# The pressure at which Nb (bcc) reaches a target lattice parameter a

At which pressure does the lattice parameter a of Nb (bcc) come to 3.30 Å, within 0.01 Å? I answered this with calculations using GFN1-xTB in tblite 0.8.0. Only 0, 4, 8 and 16 GPa can be used as settings.

The first run, at 0 GPa, gives 3.37 Å. The value so far is too high. Since pressure usually shortens the lattice parameters, I moved to 8 GPa, which gave 3.30 Å. This falls within the tolerance, which ends the search after two runs.